How to set the pressure so that AuHg2Bi (F-43m) reaches a chosen density

The question is at which pressure the density of AuHg2Bi (F-43m) reaches 14.3 g/cm³, within 0.1 g/cm³. I answered it with PET-OMat-S calculations in UPET 0.3.1. You can't pick an arbitrary value here. Runs are possible only at 0, 1.5, 3 and 6 GPa.

At 0 GPa the result is 13.6 g/cm³. The value so far is too low. Since pressure raises the density, the next setting to try is 1.5 GPa, and that gives 14.0 g/cm³.

A straight line through the last two runs reaches the target at about 2.6 GPa. The nearest available setting is 3 GPa, which gives 14.3 g/cm³. That meets the target within the tolerance, and the search ends here.